## Which pressure gives Sr2InCu3O7 (Pmmm) the wanted density?

The aim is a density of 6.31 g/cm³ for Sr2InCu3O7 (Pmmm), within 0.02 g/cm³, by changing the pressure. Each setting was calculated with PET-MAD-S 1.6, using UPET. One thing to be aware of is that the setting cannot be varied freely. Runs are possible at 0, 2, 4 and 8 GPa and at no other values.

A first run at 0 GPa gives 6.22 g/cm³. The current result is too low, and pressure raises the density. Putting those two together, the next setting to try was 2 GPa. It gave 6.31 g/cm³. This result is within the tolerance, which ends the search.